Selecting a crystal by effective hole mass among single layers that contain sulfur

Which of 10 single layers that contain sulfur has an effective hole mass of 0.332 mₑ, within 0.020 mₑ? The effective hole mass is calculated with PBE+D3(BJ) in VASP 6.6.1, one candidate at a time.

Earlier calculations give the minimum direct gap for each candidate, as listed below.

\begin{tabular}{lr}
\hline
candidate & minimum direct gap (eV) \\
\hline
WMo2Se2S4 & 1.72 \\
Hf2SeS3 & 0.90 \\
HfPtSe2S2 & 0.93 \\
YInSe2S & 2.02 \\
TiPt2Se4S2 & 0.68 \\
VReTeS3 & 1.04 \\
WMo2Se3S3 & 1.66 \\
MgAl2S4 & 2.30 \\
SI2O6 & 2.27 \\
PtSnSeS3 & 1.61 \\
\hline
\end{tabular}

Guiding the choice here is a trend from earlier results for single layers that contain sulfur, in which a larger minimum direct gap mostly comes with a larger effective hole mass.

The first candidate is Hf2SeS3, with an effective hole mass of 0.218 mₑ.

Too low. Next comes VReTeS3, whose minimum direct gap is larger at 1.04 eV, and it gives 2.196 mₑ.

Using a straight line through the last two results, the target minimum direct gap is about 0.91 eV. Among the remaining candidates HfPtSe2S2 is closest, at 0.93 eV, and yields 0.315 mₑ.

That value lies within the tolerance, and the search among crystals ends here after three runs.